**How the pressure controls the lattice parameter a of Ga2O3 (R-3c)**

Calculations with PBEsol in VASP are used to find a pressure for Ga2O3 (R-3c). At that setting, the lattice parameter a should equal 4.986 Å within 0.002 Å. Runs are possible at 0, 1.5, 3 and 6 GPa, and at no other setting.

The first run, at 0 GPa, gives 5.006 Å.

So far the result is too high. It is known that pressure usually shortens the lattice parameters. The search therefore moves to 1.5 GPa. The value there is 4.996 Å.

A linear estimate from the last two results points to about 3.0 GPa. We take the closest setting, 3 GPa, and obtain 4.986 Å.

This lies within the tolerance of the target, so the search ends.